The question was at which share of O replaced by S the Young's modulus of CdO (rock salt) reached 109.2 GPa, within 1.0 GPa. We answered it with MACE-MPA-0 calculations in MACE. The answer had to come from runs at 0, 25, 50, 75 and 100 %. Those were the only settings allowed.

A first run at 50 % came out at 94.3 GPa. The value lay below the target. One run could not tell us which way to move. At 100 %, we got 80.4 GPa. The result moved away from the target. A run at 25 %, on the other side, gave 109.8 GPa. This lay within the tolerance of the target, so we stopped. The runs, interpolated, put exactly 109.2 GPa at about 26.0 %.